Which biaxial strain in the (0001) plane gives Mg2ZnO3 (P3m1) a density of 3.732 g/cm³? A deviation of up to 0.007 g/cm³ is accepted. The density is calculated with PET-OMat-S in UPET 0.3.1. Only -2.4, -1.6, -0.8 and 0 % are open to calculation.

The first setting tried is 0 %. It yields 3.651 g/cm³. The value so far is too low. Since stretching a crystal usually lowers its density, the next setting is -0.8 %. It gives 3.681 g/cm³. A linear estimate from the last two points gives about -2.16 %. We run the closest available setting, -2.4 %, and get 3.747 g/cm³. The target is crossed somewhere between -2.4 % and -0.8 %. A run at -1.6 % gives 3.713 g/cm³. Between -2.4 % and -1.6 % there is no further setting to try. Their results enclose 3.732 g/cm³ but lie outside the tolerance. -2.4 % comes closest, with 3.747 g/cm³. Interpolating gives roughly -2.05 %.